Goal: find the pressure at which Si2PbS (Cm) has a density of 5.63 g/cm³ within 0.05 g/cm³, using rev-vdW-DF2 calculations in VASP 6.6.1. Sampling is restricted to 0, 1.5, 3 and 4.5 GPa, with nothing in between.

At 0 GPa, the first run gives 4.96 g/cm³. Next is 1.5 GPa, chosen because pressure raises the density and the value so far is too low. It gives 5.61 g/cm³. This falls within the tolerance, so the search for 5.63 g/cm³ ends with two runs.